Which pressure brings the band gap of SrPbBr4 (P4/nmm) to 3.249 eV, within 0.040 eV, can be answered with HSE06 calculations in VASP 6.6.1, and that is what was done here. The crystal structures were relaxed beforehand with r2SCAN+D3(BJ). Only 0, 2, 4 and 8 GPa are available as settings for the runs.

Starting at 0 GPa, the calculation yields 3.516 eV.

The first run used the setting at the very end of the range, and its result was too high, so the search continued with the settings on the only side left, beginning with 2 GPa. It gave 3.251 eV. The result is within the tolerance, which ends the search after two runs.